LaBiS2O (single layer) and biaxial strain in its plane: a step-by-step search for a wanted electron affinity

In this example we want to find the biaxial strain in its plane at which the electron affinity of LaBiS2O (single layer) comes to 4.372 eV, within 0.008 eV. We answer this with calculations using PBE in Quantum ESPRESSO 7.5. Only -1.6, -0.8, 0, +0.8 and +1.6 % are available as settings for the runs, and any answer must be chosen from among them.

We begin with a first run at 0 %, which gives 4.355 eV. This is too low, but from a single run we cannot yet tell which way to go, so we make a second run at +0.8 %. It gives 4.394 eV. Since 0 % and +0.8 % are neighbours and the target 4.372 eV lies between their results, there is nothing left to try, and neither result is close enough. The best we can offer is 0 %, with 4.355 eV. A straight line through the two results reaches the target at roughly +0.35 %.